Pressure as a route to a target Fermi velocity in InPd (CsCl type)

To find the pressure that brings the Fermi velocity of InPd (CsCl type) to 10.662 ×10⁵ m/s within 0.040 ×10⁵ m/s, runs with PBEsol in GPAW are made at several settings. Runs could be performed at 0, 3, 6 and 9 GPa and at no other settings.

To begin with, a run at 9 GPa gives 10.838 ×10⁵ m/s.

With the first run placed at the extreme end of the range and its result too high, the search could only move in one direction. 6 GPa was therefore tried next, giving 10.650 ×10⁵ m/s.

The result falls within the tolerance, which concluded the search.